# Target mean nearest-neighbour distance for BaZrAl2O6 (P2_1/m): search over pressure

Using UPET 0.3.1 with PET-MAD-S 1.6, we vary the pressure for BaZrAl2O6 (P2_1/m) until its mean nearest-neighbour distance comes to 1.853 Å, within 0.002 Å. Calculations can be done at 0, 1.5, 3 and 6 GPa only, which sets the resolution of the answer.

The first run, at 0 GPa, gives 1.867 Å. Setting 1.5 GPa is tried next and gives 1.862 Å. The choice follows from the last result being too high, since pressure usually brings the atoms closer together.

A linear estimate from the last two runs puts the target near 4.2 GPa. We run at 3 GPa, the closest available setting, and obtain 1.858 Å. The straight line through the last two results meets the target at roughly 4.9 GPa. Running at the nearest setting, 6 GPa, gives 1.850 Å. No setting meets the tolerance. The target of 1.853 Å lies between the results for 3 GPa and 6 GPa, which are neighbouring settings, but neither is close enough. The nearer one is 6 GPa, with 1.850 Å. A straight line between the two results reaches the target at about 4.9 GPa.